This search aimed to find, among 12 crystals of space group Cm, one whose Debye temperature came within 10 K of 360 K. Each candidate was calculated in turn with PET-OMAD-S using UPET 0.3.1.

The mean nearest-neighbour distance of each candidate was already known from earlier calculations and is listed below.

| candidate | mean nearest-neighbour distance (Å) |
|---|---|
| Si8SnC3 | 1.9393 |
| CdPb4Te2Se3 | 3.0393 |
| Zn5CdTeSe3S2 | 2.4082 |
| Ge7Sn3Pb2 | 2.5674 |
| GaIn3N4 | 2.0519 |
| Si7Ge2C | 2.1836 |
| Ta4Nb2AsPC4 | 2.1966 |
| NbWSi2Ge2 | 2.6553 |
| ZnCdHgSe3 | 2.5088 |
| ScNbSi2Te8 | 2.6949 |
| Al5Ga2As6P | 2.4310 |
| Zn2Cd3Se2S3 | 2.4270 |

In selecting candidates, I relied on the trend found earlier for crystals of space group Cm: those with a larger mean nearest-neighbour distance mostly showed a lower Debye temperature.

1. The calculation for ScNbSi2Te8, the first candidate, gave 195 K.
2. Since the result was too low, the next candidate was chosen with a smaller mean nearest-neighbour distance. This was Zn5CdTeSe3S2 (2.4082 Å), which gave 260 K.
3. A straight line through the last two results placed the target at a mean nearest-neighbour distance of about 1.9671 Å. Of the remaining candidates, Si8SnC3 came nearest, with 1.9393 Å, and gave 634 K.
4. From the last two results, a straight line suggested a mean nearest-neighbour distance of about 2.2828 Å. Among those left, Ta4Nb2AsPC4 was nearest at 2.1966 Å, and its result was 364 K.

With this result the crystal being looked for had been found, after four runs.